# Finding the share of O replaced by N that gives BaZrO3 (cubic perovskite) the wanted maximum gap near the Fermi level

I want to know at which share of O replaced by N the maximum gap near the Fermi level of BaZrO3 (cubic perovskite) comes to 2.37 eV, within 0.03 eV. To find out, I run PBEsol calculations in VASP. For this question, I am limited to 0, 4.17, 8.33 and 16.67 %.

I start with a run at 16.67 % and obtain 1.71 eV.

At the extreme setting I started from, the result was too low. With just one direction left open, 8.33 % is next, and it gives 2.36 eV.

This result lies within the tolerance of the target value, so no further run is needed.